Of 12 point defects in crystals that contain aluminium, the one whose substitution energy equals 0.66 eV to within 0.10 eV is to be identified. Calculations are done singly, with PET-MAD-S 1.6 using UPET 0.3.1. The change in volume per atom of each candidate is known from earlier calculations and is listed below.

| candidate | crystal structure | defect | change in volume (%) |
|---|---|---|---|
| Al2CuRu | P4/mmm | Sn-doped, cell of 32 atoms | 1.769 |
| TiAl | P4/mmm | Si-doped, cell of 32 atoms | -0.769 |
| LaAl2Ge2 | P-3m1 | Cd-doped, cell of 30 atoms | 1.283 |
| LiAl | Fd-3m | In-doped, cell of 32 atoms | 2.670 |
| Nb3Al8 | C2/m | Ge-doped, cell of 33 atoms | -0.002 |
| Al4Ga2AsP5 | Cm | Pb-doped, cell of 36 atoms | 1.965 |
| AlCuGe2P4 | I-4 | Zn-doped, cell of 32 atoms | -0.295 |
| Al2Ga4SbAs5 | Pm | Bi-doped, cell of 48 atoms | 0.383 |
| Al2AsP | P-4m2 | S-doped, cell of 32 atoms | -0.833 |
| Al2BAs3 | P3m1 | Ge-doped, cell of 24 atoms | 0.121 |
| Al2SbAs | R3m | Zn-doped, cell of 28 atoms | -0.327 |
| Al2Ga2PN3 | P3m1 | S-doped, cell of 32 atoms | 0.124 |

Earlier results for point defects in crystals that contain aluminium show that those with a larger change in volume per atom mostly have a higher substitution energy. This trend guides the choice of candidates here.

The search began with Ge-doped Al2BAs3. Its substitution energy came out as 1.88 eV. Too high. Following the rule of thumb, S-doped Al2AsP was chosen next for its smaller change in volume per atom of -0.833 %, and it gave -0.79 eV. Drawing a straight line through the previous two results pointed to a change in volume per atom of about -0.315 %. Among those left, Zn-doped Al2SbAs (-0.327 %) was closest. Its result was 0.55 eV. The straight line through the two latest results met the target at a change in volume per atom of about -0.285 %, and Zn-doped AlCuGe2P4, at -0.295 %, was the nearest candidate left. It gave 0.65 eV. This identifies the crystal in question, and no further candidates were examined.